The question is which of 13 films that contain fluorine reaches an ionisation energy of 5.875 eV, within 0.100 eV. Candidates are calculated one after another using HSE06@PBE in GPAW. Structures were relaxed beforehand with PBE.

From earlier calculations, band gap for each candidate is as follows.

```
candidate,crystal structure,film,band gap (eV)
Cd2SnF6(100),I4/mmm,7.9 Å,2.5
KF(001),rock salt,8.1 Å,7.1
Li2HfF6(11-20),P-31m,10.1 Å,7.0
Ca2HF3(111),–,"13 Å, H at the surface",5.7
Cs2HF(11-20),R-3m,4.4 Å,3.2
Al4N3F3(100),C2,12.3 Å,2.8
RbF(001),rock salt,14.4 Å,6.8
Cd3Cl2F4(111),–,"10 Å, Cl at the surface",4.1
RbKGeF6(11-20),P3m1,8.8 Å,7.5
BaCaF4(11-20),R-3m,6.3 Å,7.2
BaSrCl2F2(110),Imma,6.5 Å,6.3
Cs2IF(11-20),R-3m,9.6 Å,4.3
Na3Ag2F5(010),Immm,7.3 Å,3.4
```

Among films that contain fluorine, a larger band gap has mostly gone with a higher ionisation energy in earlier results, so that guides which candidate to try.

1. RbF(001) is calculated first and gives 7.442 eV.
2. The value lies above the target. A smaller band gap is called for, and Cs2IF(11-20), at 4.3 eV, gives 5.850 eV.

The search ends here, with this crystal as the answer.